Our goal is a crystal with an elastic constant C12 of 156.73 GPa, allowing 4.00 GPa either way. There are 9 crystals of the Cu3Au type that contain palladium to choose from, and each calculation, done with PBEsol in VASP, covers one of them. The table below lists the formation energy of each candidate, known from earlier calculations.

| candidate | formation energy (eV/atom) |
|---|---|
| MgPd3 | -0.46 |
| AlPd3 | -0.63 |
| Cd3Pd | -0.22 |
| Pd3Sn | -0.54 |
| Mn3Pd | 0.14 |
| Pd3Ir | 0.13 |
| In3Pd | -0.09 |
| Cu3Pd | -0.10 |
| AuPd3 | -0.05 |

This trend holds for crystals of the Cu3Au type that contain palladium in earlier results: a higher formation energy mostly comes with a higher elastic constant C12. It helps us decide which candidate to try.

1. The first candidate is AuPd3. Its elastic constant C12 comes out as 178.16 GPa.
2. That's above the target. Next is Cu3Pd, whose formation energy is lower at -0.10 eV/atom, and it gives 154.87 GPa.

So this crystal is the one we were looking for.